Biaxial strain in the (001) plane and the volume per atom of W2Mo2Te5Se3 (Pm)

For W2Mo2Te5Se3 (Pm), the biaxial strain in the (001) plane is sought that gives a volume per atom of 23.66 Å³ to within 0.04 Å³. Each setting is evaluated with r2SCAN+D3(BJ) in VASP. Runs can be carried out at -1.5, -0.75, 0, +0.75 and +1.5 %, and at no other settings.

For the first run, at 0 %, the value obtained is 24.00 Å³.

As the result is too high and stretching a crystal usually gives it more volume, the search moves to -0.75 %. That run gives 23.83 Å³.

The last two runs, joined by a straight line, point to roughly -1.50 %. Since -1.5 % is the nearest setting available, it is calculated next and gives 23.65 Å³.

This lies within the tolerance, and the search ends.